## Searching crystals that contain phosphorus for a target shear modulus

Here we go through 14 crystals that contain phosphorus, calculating the shear modulus of one at a time with SevenNet-l3i5 in SevenNet 0.13.0, until one reaches 26 GPa within 1 GPa. The table below lists the mean nearest-neighbour distance of each candidate, taken from earlier calculations.

```
candidate      structure  mean nearest-neighbour distance (Å)
Al4P3N             P-43m                                2.120
Al2AsP               R3m                                2.404
AlGa4SbAsP3           Cm                                2.421
Al6Sb3AsP2            Cm                                2.485
Al2Ga4PN5             P1                                1.961
Al2AsP              R-3m                                2.555
In2AsP                Pm                                2.610
Al5As2P3             R3m                                2.396
Al2AsP             F-43m                                2.408
Al2GaIn5As2P6         Cm                                2.489
ZrCoP              P-62m                                2.466
Ba3MgP2O          P4/mmm                                2.578
Ta2NbAs2P             Pm                                2.556
Ba2AsPBr2             P1                                2.830
```

Among crystals that contain phosphorus, a larger mean nearest-neighbour distance has in earlier results mostly gone with a lower shear modulus, and we use this to pick the next candidate.

Our first choice is Al4P3N, with a result of 36 GPa.

This is too high, so we go to a crystal with a larger mean nearest-neighbour distance: Al5As2P3, whose mean nearest-neighbour distance is 2.396 Å. It gives 37 GPa.

The rule of thumb fails for Al5As2P3, whose result lies further from the target. So the mean nearest-neighbour distance is only part of the story, and we go on. Since the value is too high, we move to Ta2NbAs2P, which has a larger mean nearest-neighbour distance (2.556 Å). The result is 34 GPa.

We need a lower value, so we choose In2AsP with its larger mean nearest-neighbour distance of 2.610 Å. It gives 27 GPa.

The search ends here, since this crystal is the one sought.